Task: find which of 10 crystals that contain tellurium had a transverse speed of sound of 1.589 km/s, within 0.040 km/s. The transverse speed of sound was calculated with Stillinger-Weber in LAMMPS, one candidate at a time.

Candidates, with their mean atomic mass already known:

```json
[
  {"candidate": "ZnCd2Te3", "structure": "C2", "mean atomic mass (u)": 112},
  {"candidate": "Zn6TeSe3S2", "structure": "P3m1", "mean atomic mass (u)": 68},
  {"candidate": "Hg8Te7Se", "structure": "Pmm2", "mean atomic mass (u)": 161},
  {"candidate": "Zn5Te4Se", "structure": "I-4", "mean atomic mass (u)": 92},
  {"candidate": "HgCdTe2", "structure": "Cm", "mean atomic mass (u)": 142},
  {"candidate": "Cd3HgTe3Se", "structure": "Cm", "mean atomic mass (u)": 125},
  {"candidate": "Zn4Te2SeS", "structure": "P1", "mean atomic mass (u)": 78},
  {"candidate": "Zn6Te5S", "structure": "P-4m2", "mean atomic mass (u)": 89},
  {"candidate": "Zn3Cd3Te5S", "structure": "P3m1", "mean atomic mass (u)": 100},
  {"candidate": "Zn4Hg5Te6S3", "structure": "P1", "mean atomic mass (u)": 118}
]
```

Previous results for crystals that contain tellurium had shown that the transverse speed of sound was mostly lower where the mean atomic mass was higher. This was used to pick candidates. Started with Zn4Te2SeS, which gave 2.504 km/s. Result too high. Moved to a higher mean atomic mass with Hg8Te7Se (161 u): 1.351 km/s. Fitting a straight line to the last two results pointed to a mean atomic mass of about 144 u. Next was HgCdTe2, with 142 u, the nearest available. Result: 1.564 km/s. That matched the target of 1.589 km/s within the tolerance, and the search among crystals stopped here.